Screening crystals that contain indium for a target elastic constant C33

Among 10 crystals that contain indium, a crystal is sought whose elastic constant C33 equals 252.5 GPa to within 6.0 GPa. Candidates are calculated one after the other with PET-MAD-S 1.6 in UPET 0.3.1.

Values of the mean nearest-neighbour distance, known from earlier calculations, are tabulated below for all candidates.

```
candidate              mean nearest-neighbour distance (Å)
Ga2InAg3C3 (P-62m)                                  2.0817
Al2Ga4In6As9N3 (P3m1)                               2.3575
AlIn5P6 (P-4m2)                                     2.5130
Al3GaIn4Sb4As4 (R3m)                                2.5542
In2O3 (R-3c)                                        2.1291
InAuSb2 (P3m1)                                      2.7065
InPd2Sb (P-6m2)                                     2.7394
In2SbP (P4/mmm)                                     2.9070
V2In (I4/mmm)                                       2.6419
GaInSe2 (R3m)                                       2.7896
```

The choice is guided by earlier results for crystals that contain indium, in which those with a larger mean nearest-neighbour distance mostly have a lower elastic constant C33. The search begins with InPd2Sb, which gives 150.9 GPa. This is too low, so a crystal with a smaller mean nearest-neighbour distance is taken next: Al2Ga4In6As9N3, whose mean nearest-neighbour distance is 2.3575 Å. It gives 149.2 GPa. The value obtained for Al2Ga4In6As9N3 departs from the target rather than approaching it. This shows that the mean nearest-neighbour distance is not the only relevant factor, and further candidates are considered. As the value falls short of the target, the next candidate is chosen with a smaller mean nearest-neighbour distance. This is Ga2InAg3C3 (2.0817 Å), which yields 252.2 GPa. The result matches the target of 252.5 GPa, so this is the crystal that was looked for.